Sought is the share of Ti replaced by V at which Ti2N (rutile) has a lattice parameter a of 4.875 Å, within 0.004 Å. Calculations with SevenNet-l3i5 in SevenNet 0.13.0 are used. Calculations can be carried out only at 0, 6.25, 12.5 and 25 %.

At 0 %, a value of 4.960 Å is obtained.
A result above the target was obtained at the very first setting, which lay at one end of the range. Only one direction was therefore left open, and 12.5 % was run next, giving 4.923 Å.
A linear estimate from the last two runs puts the target near 28.7 %. At 25 %, the closest setting available, 4.872 Å is obtained.
This result lies within the tolerance of the target value, so no further runs were made.

All runs described above are listed below in the order in which they were made.

```
share replaced (%)  a (Å)
0                   4.960
12.5                4.923
25                  4.872
```